Formation energy across crystals that contain niobium

We look for a crystal among 11 crystals that contain niobium with a formation energy of -0.5987 eV/atom. A deviation of up to 0.0800 eV/atom is accepted. Each candidate is calculated separately with Quantum ESPRESSO 7.5 at the PBEsol level.

The table below shows the volume per atom for each candidate. These values come from earlier calculations.

| candidate | structure | volume per atom (Å³) |
|---|---|---|
| ZrTaNbRu3 | P4mm | 16.0 |
| TaNb2CN2 | P-3m1 | 10.7 |
| HfTiNbN3 | P3m1 | 10.4 |
| Ta4Nb2N3 | C2/m | 13.1 |
| TaNbC2 | P-6 | 11.9 |
| TaNbSe5 | P2/m | 28.0 |
| NbO2 | P4_2/mnm | 11.6 |
| ZrNbCN | P4/nmm | 11.4 |
| Ti3TaNbRu5 | Pm | 14.6 |
| Ta2NbCN2 | Amm2 | 11.4 |
| HfNbGe2O8 | P422 | 10.0 |

In earlier results for crystals that contain niobium, candidates whose volume per atom is larger mostly have a formation energy that is higher. We rely on this when choosing. Candidate 1 is ZrNbCN. It gives -1.2870 eV/atom. Too low. We move to a larger volume per atom and try ZrTaNbRu3 (16.0 Å³). The result is -0.3599 eV/atom. A straight line through the last two results puts the target at a volume per atom of about 14.8 Å³. Of the remaining candidates, Ti3TaNbRu5 comes nearest (14.6 Å³). It gives -0.5539 eV/atom. This crystal meets the target of -0.5987 eV/atom within the tolerance. We stop here, after three runs.